The effective hole mass was to come to 0.456 mₑ, within 0.060 mₑ, for one of 11 crystals of space group I-4. The candidates were calculated singly with PBEsol in VASP. Each candidate's minimum direct gap, known from previous calculations, is shown in the table below.

| candidate | minimum direct gap (eV) |
|---|---|
| LiZnPTe4 | 1.067 |
| Zn2SiGeAs4 | 0.606 |
| LiIn2AgS4 | 1.238 |
| LiLaW2Se8 | 0.397 |
| YNbSi2O8 | 2.792 |
| Li3InH8N4 | 1.222 |
| Mg2GeSnP4 | 1.482 |
| AlCuSn2P4 | 0.663 |
| AlGa4Sb5 | 0.294 |
| InCdSbS4 | 1.427 |
| Ga4InN5 | 1.151 |

Among crystals of space group I-4, earlier results had shown that the effective hole mass was mostly larger where the minimum direct gap was larger. The candidates were picked with this in mind.

The calculation for Ga4InN5, taken first, gave 0.286 mₑ. This was too low, so a crystal with a larger minimum direct gap came next: LiIn2AgS4, whose minimum direct gap was 1.238 eV. It gave 0.452 mₑ. This one fell within the tolerance and was taken as the result of the search for 0.456 mₑ.